Biaxial strain in the (0001) plane as a means to set the density of CuAuSn2 (R-3)

For CuAuSn2 (R-3), the density is to reach 10.01 g/cm³, within 0.02 g/cm³. The biaxial strain in the (0001) plane needed for this is found with PET-MAD-S 1.6 calculations in UPET. Values can be obtained at -1, 0, +1 and +2 %, but not in between.

The search starts at 0 %. This gives 9.90 g/cm³. So far the value is too low. It is known that stretching a crystal usually lowers its density. The search therefore moves to -1 %, which gives 10.02 g/cm³. With this, the target is reached. Two runs were needed in total. Interpolation between the runs puts the exact value of 10.01 g/cm³ at about -0.92 %.